## Exercise: screening crystals of space group P-6m2 by volume per atom

Calculations with PBE+D3(BJ) in SIESTA, one candidate at a time, are used to find which of 9 crystals of space group P-6m2 has a volume per atom of 27.389 Å³, within 0.900 Å³. The mean atomic mass is already known for every candidate, as listed below.

```json
[
  {"candidate": "Na6BiSb", "mean atomic mass (u)": 58.59},
  {"candidate": "AlGaIn2S6", "mean atomic mass (u)": 51.87},
  {"candidate": "KSr2AsCl2", "mean atomic mass (u)": 60.03},
  {"candidate": "K3BrCl2", "mean atomic mass (u)": 44.68},
  {"candidate": "Na6BiAs", "mean atomic mass (u)": 52.73},
  {"candidate": "Rb3BrCl2", "mean atomic mass (u)": 67.87},
  {"candidate": "KCaCO3F", "mean atomic mass (u)": 22.60},
  {"candidate": "Cs3BrCl2", "mean atomic mass (u)": 91.59},
  {"candidate": "AlGaIn2O6", "mean atomic mass (u)": 42.23}
]
```

Earlier calculations on crystals of space group P-6m2 show that the volume per atom mostly increases with the mean atomic mass. This rule, which we apply only to crystals of space group P-6m2, guides the choice.

For the first candidate, Rb3BrCl2, we obtain a volume per atom of 37.410 Å³. We are above the target, so we move to Na6BiAs, with a lower mean atomic mass of 52.73 u. Its result is 26.885 Å³. This crystal meets the requirement, and we stop here after two runs.